For Sb2TeSe2 (R-3m), we searched for the biaxial strain in the (0001) plane at which the maximum zone-centre phonon frequency without LO shift equals 179.9 cm⁻¹ to within 0.6 cm⁻¹, using PBE+D3 as implemented in CP2K. The setting can take only the values 0, +1, +2 and +3 %, and no other values were available for the calculations.

The first run, at +1 %, gives 184.2 cm⁻¹. The result is too high, but with only one point the direction of change is unknown. A second run at 0 % gives 188.5 cm⁻¹. Fitting a straight line to the last two points gives an estimate of about +2.0 %. The next run is at the nearest available setting, +2 %, and gives 180.1 cm⁻¹. This is within the tolerance, so the search is complete.